Tuning the lattice parameter c of HfNi4As2 (P4_2/mnm) by share of As replaced by P

We ask at which share of As replaced by P the lattice parameter c of HfNi4As2 (P4_2/mnm) reaches 3.6829 Å, within 0.0100 Å, and answer with PET-OMat-S calculations in UPET 0.3.1. Runs are available at 0, 25, 50, 75 and 100 % and at no other setting.

Our first run uses 75 % and returns 3.5881 Å. This is too low, and one run does not show which way to go, so we try 100 % next. It gives 3.5443 Å. The last two runs define a straight line that hits the target at about 21 %. We calculate at the nearest available setting, 25 %, which gives 3.6892 Å. This is within the tolerance, so the search ends.